Among 11 films with (10-11) faces, is there one whose surface energy comes to 0.8 J/m², within 0.1 J/m²? The surface energy of each candidate is worked out in turn, using PET-OMat-S in UPET.

Previous calculations supply the mean nearest-neighbour distance of all the candidates, gathered in the table below.

| candidate | crystal structure | film | mean nearest-neighbour distance (Å) |
|---|---|---|---|
| BaCd2As2(10-11) | P-3m1 | 10.6 Å | 2.8421 |
| Ta6Al7(10-11) | R-3m | 8.7 Å | 2.6550 |
| Sb3Te2(10-11) | R-3m | 10.9 Å | 2.9786 |
| Os(10-11) | hcp | 12.5 Å | 2.6479 |
| Cr7W6(10-11) | R-3m | 8.2 Å | 2.4175 |
| Mo2N(10-11) | R-3m | 7.3 Å | 2.0838 |
| Fe3Re(10-11) | P6_3/mmc | 8.8 Å | 2.4297 |
| SrCd2As2(10-11) | P-3m1 | 6.8 Å | 2.7881 |
| NaIn2(10-11) | P6/mmm | 5.5 Å | 3.1342 |
| Ta2NbC3(10-11) | P-62m | 5.0 Å | 2.0715 |
| Ir3W(10-11) | P6_3/mmc | 12.9 Å | 2.6711 |

Previous results for films with (10-11) faces suggest a useful rule: where the mean nearest-neighbour distance is larger, the surface energy is mostly lower. The search makes use of this.

1. The search opens with SrCd2As2(10-11), and the result is 0.3 J/m².
2. To bring the value up, the next choice has a smaller mean nearest-neighbour distance: Os(10-11), at 2.6479 Å, giving 3.3 J/m².
3. The last result is too high. Going to a larger mean nearest-neighbour distance means Ir3W(10-11), with 2.6711 Å, and its result is 3.1 J/m².

The search ends here without a match. Judging by the results so far and the rule that steered the search, the crystal we are after should have a mean nearest-neighbour distance between 2.6711 Å and 2.7881 Å, yet none of the candidates still untried falls in that window. The nearest result came from SrCd2As2(10-11), at 0.3 J/m².